The question here is at which pressure the lattice parameter b of HC2 (P2_1/c) comes to 4.561 Å, to within 0.010 Å. Calculations with HSE06+D3(BJ) in the unnamed code are used to find it. We are restricted here to a fixed set of settings, namely 0, 1, 2 and 3 GPa.

We start with 0 GPa and obtain 4.660 Å. The result is too high. Physics helps with the next choice here: pressure usually shortens the lattice parameters. Following this, we move to 1 GPa, which gives 4.554 Å. Since this falls within the tolerance, the search ends after two runs. By interpolation between the runs, the exact value 4.561 Å corresponds to about 0.93 GPa.